**Finding the strain along [110] under uniaxial stress at which CdHgS2 (P-4m2) reaches a given uniaxial stress**

We wish to determine the strain along [110] under uniaxial stress for which CdHgS2 (P-4m2) has a uniaxial stress of −0.21 GPa, allowing a tolerance of 0.04 GPa. Each trial is a calculation with MACE-MPA-0, carried out in MACE 0.3.16. The admissible settings for a run are -2, -1, +1 and +2 %. No other values can be treated.

We begin at +1 %, which yields 0.22 GPa. As the value found so far is too high and more stretching needs more tensile stress, the search continues with −1 %. The result at this setting is −0.20 GPa. The result therefore meets the target within the tolerance. In total, two runs were needed.